This search goes through 10 crystals that contain selenium to find one with a band gap of 1.220 eV, within 0.050 eV. The band gap is calculated for one candidate at a time, using r2SCAN+D3(BJ) in VASP 6.6.1. Before these calculations, all structures were relaxed with PBEsol.

The table below gives the mean atomic mass of each candidate, which is known beforehand.

| candidate | structure | mean atomic mass (u) |
|---|---|---|
| ZnHgSe2 | R3m | 106.0 |
| Al2GaInSe2S4 | Pm | 52.5 |
| Ga2In2TeSe3 | Fmm2 | 91.7 |
| Hg8SeS7 | P3m1 | 119.3 |
| Cd8SeS7 | P3m1 | 75.2 |
| In2SeS2 | Cc | 74.5 |
| Cd6TeSe5 | R3 | 99.7 |
| CdHgSeS | P3m1 | 106.0 |
| Mg2Pb3SeS4 | Imm2 | 87.7 |
| Zn5TeSe2S2 | Imm2 | 67.7 |

The choice is guided by a trend seen in earlier results for crystals that contain selenium: the ones with a higher mean atomic mass mostly have a smaller band gap. Starting with Zn5TeSe2S2, we get 1.678 eV. The result is above the target, so we move to a higher mean atomic mass and try Mg2Pb3SeS4, at 87.7 u. It gives 1.022 eV. From the last two results, a straight line suggests a mean atomic mass of about 81.7 u. Among the remaining crystals, Cd8SeS7 with 75.2 u is closest. It gives 1.254 eV. This crystal meets the target of 1.220 eV within the tolerance, and the search ends.